Using MACE with MACE-MPA-0, we looked for the biaxial strain in the (001) plane at which Zr3N2O3 (Cmc2_1) attains a density of 4.838 g/cm³, accepting results within 0.009 g/cm³. Runs are available at 0, +0.75, +1.5 and +2.25 % and at no other settings.

Our first calculation was done at 0 %. It yields 4.904 g/cm³. The value so far is too high. Since stretching a crystal usually lowers its density, the next run moved to +0.75 %, which gave 4.861 g/cm³. Following a straight line through the two most recent runs, we expect the target around +1.15 %. At +1.5 %, the nearest available setting, we obtain 4.818 g/cm³. Between +0.75 % and +1.5 %, two neighbouring settings, the result passes through 4.838 g/cm³, yet neither run is within the tolerance. We therefore report +1.5 % as the closest, at 4.818 g/cm³, and note that linear interpolation gives about +1.15 %.

All of the runs described above are summarised in the following table, in chronological order.

```
strain (%)  density (g/cm³)
0                     4.904
0.75                  4.861
1.5                   4.818
```